Adjusting pressure to reach a set volume per atom for AlGaIn2S6 (P-6m2)

For AlGaIn2S6 (P-6m2), the pressure that gives a volume per atom of 20.65 Å³, within 0.02 Å³, is sought here with PBEsol in VASP. The accessible settings are limited to 0, 0.5, 1 and 2 GPa, and no intermediate values can be run.

At 1 GPa, the first run gives 20.41 Å³. Because pressure lowers the volume per atom, a value that is too low indicates which side to search next. The choice is 0.5 GPa, giving 20.53 Å³. Using a straight line through the last two runs, the estimate is about 0.00 GPa. The nearest setting, 0 GPa, yields 20.65 Å³. Here the result falls within the tolerance, which concludes the search.

For reference, the complete set of runs is collected here in the order they were made.

| pressure (GPa) | volume per atom (Å³) |
|---|---|
| 1 | 20.41 |
| 0.5 | 20.53 |
| 0 | 20.65 |